## Tuning the band gap of AlP (zinc blende) by shear strain between [110] and [001]

For AlP (zinc blende), the shear strain between [110] and [001] is varied until the band gap is within 0.009 eV of 1.814 eV. The runs use r2SCAN in the unnamed code. The available settings are limited to 0, +1.12, +2.25 and +3.38 %.

Starting at +3.38 %, the result is 1.748 eV. Starting from an extreme setting gave a value that is too low. That leaves settings on one side only, and the next run, with +2.25 %, gives 1.816 eV.

The result lies close enough to the target of 1.814 eV, so no further run is needed. Interpolated between the runs, the setting for exactly 1.814 eV is about +2.28 %.